The goal is a defect formation energy of 2.6 eV, within 0.1 eV, among 9 selenium vacancies. Each candidate is calculated in turn, using r2SCAN+D3(BJ) in GPAW.

The table below lists the outward shift of the neighbours for each candidate, as known from earlier calculations.

| candidate | crystal structure | defect | mean outward shift of neighbours (Å) |
|---|---|---|---|
| Ga4Se3S | P3m1 | Se vacancy (site 1 of 3), cell of 31 atoms | -0.2 |
| TaWSe2S2 | P-6m2 | Se vacancy, cell of 23 atoms | -0.1 |
| NbMoSe4 | P-6m2 | Se vacancy (next to 3 Mo), cell of 23 atoms | 0.0 |
| SiSe2 | Ibam | Se vacancy, cell of 35 atoms | -0.1 |
| W2Se3S | C2/m | Se vacancy (site 3 of 3), cell of 23 atoms | -0.1 |
| HfSeS | Cm | Se vacancy (site 3 of 3), cell of 26 atoms | 0.3 |
| HfSnSe4 | P-3m1 | Se vacancy (next to 3 Hf), cell of 23 atoms | 0.1 |
| In4Se3S | P3m1 | Se vacancy (site 3 of 3), cell of 31 atoms | -0.3 |
| NbMo3Se8 | Pmm2 | Se vacancy (site 3 of 4), cell of 23 atoms | 0.0 |

Guiding the search is a trend seen earlier in selenium vacancies, whose members with a larger outward shift of the neighbours mostly show a higher defect formation energy.

Starting from the Se vacancy in Ga4Se3S, the calculated defect formation energy is 3.2 eV.

With the result too high, we turn to the Se vacancy in In4Se3S, which has a smaller outward shift of the neighbours (-0.3 Å). Result: 2.6 eV.

With this result, the crystal that was looked for is found after two runs.